We now ask at which biaxial strain in the (001) plane the volume per atom of CsRbO (half-Heusler) reaches 26.361 Å³, to within 0.040 Å³, and we answer this with calculations using PBEsol in ABINIT 10.8.3. Here the choice is limited: a run can be performed at -1.5, -1, -0.5 and 0 %, and at no other setting.

Starting at -0.5 %, we obtain 26.842 Å³.

So far the result is too high. Physics tells us that stretching a crystal usually gives it more volume, and following that hint we move to -1.5 %, where the value comes out at 26.368 Å³.

Since this is within the tolerance of the target, the search ends at this point.